## Which of the crystals that contain carbon has the wanted effective electron mass

I looked for a crystal among 12 crystals that contain carbon with an effective electron mass of 3.5 mₑ within 0.1 mₑ, calculating one candidate at a time with mBJ in VASP. Structure relaxation was done earlier, with PBEsol.

Below is the band gap of each candidate, taken from earlier calculations.

| candidate | band gap (eV) |
|---|---|
| Na2CO3 (C2/m) | 7.435 |
| Si2SnC3 (I-4m2) | 1.903 |
| Si5SnC6 (Cm) | 1.814 |
| Si4SnC5 (Imm2) | 1.657 |
| SnC2O6 (C2) | 4.560 |
| Hf2CO6 (C222) | 6.652 |
| Si2SnCO8 (Immm) | 3.838 |
| ZnCdC2O6 (R-3) | 5.840 |
| Si4GeSn3C8 (R3m) | 1.581 |
| Hf2CO6 (C2) | 5.926 |
| MgAl2C2 (P-3m1) | 2.445 |
| CdCO3 (R-3c) | 5.515 |

Earlier results for crystals that contain carbon point to a rule that holds for most of them: a larger band gap goes with a larger effective electron mass. The candidates were picked on that basis.

For SnC2O6, the first candidate, the result is 0.9 mₑ. The value is too low, so a larger band gap is needed. Na2CO3, at 7.435 eV, gives 3.4 mₑ. This is the crystal in question. The search is finished after two runs.